We look for the biaxial strain in the (001) plane that brings the density of VIr (P4/mmm) to 15.027 g/cm³ (tolerance 0.020 g/cm³), calculating with PBEsol in GPAW. The available settings are -0.75, 0, +0.75 and +1.5 %, and no others.

The first run, at 0 %, gives 14.957 g/cm³. The value so far is too low. Since stretching a crystal usually lowers its density, the next setting to try is -0.75 %. It gives 15.040 g/cm³. That matches 15.027 g/cm³ within the tolerance, so no more runs are needed. If exactly 15.027 g/cm³ is wanted, interpolation between runs points to about -0.633 %.